For Sr2HfRuO6 (I4/m), we need the strain along [001] under uniaxial stress at which its density comes to 7.266 g/cm³ within 0.005 g/cm³. We find it with PBEsol runs in VASP. We can run at -1.5, -0.75, 0, +0.75 and +1.5 % only.

A first run at -0.75 % returns 7.242 g/cm³. The value so far is too low. Since stretching a crystal usually lowers its density, the next run uses -1.5 %, which gives 7.269 g/cm³.

That is close enough to the target of 7.266 g/cm³, and the search stops here. By interpolation, the setting for exactly 7.266 g/cm³ is about -1.417 %.